The aim is to find the pressure at which the volume per atom of GaCuO2 (R-3m) equals 10.48 Å³ to within 0.03 Å³. Calculations were performed with PBEsol in VASP 6.6.1. Within this data set, the setting takes the values 0, 2.5, 5, 7.5 and 10 GPa only.

Starting at 0 GPa, the calculation gives 10.94 Å³. It is known that pressure lowers the volume per atom. As the value so far is too high, the next run used 5 GPa and yielded 10.62 Å³.

From a straight line through the previous two runs, the target is expected at about 7.2 GPa. The next run was therefore made at 7.5 GPa and gives 10.48 Å³. With this result inside the tolerance, the search is complete. It required three runs.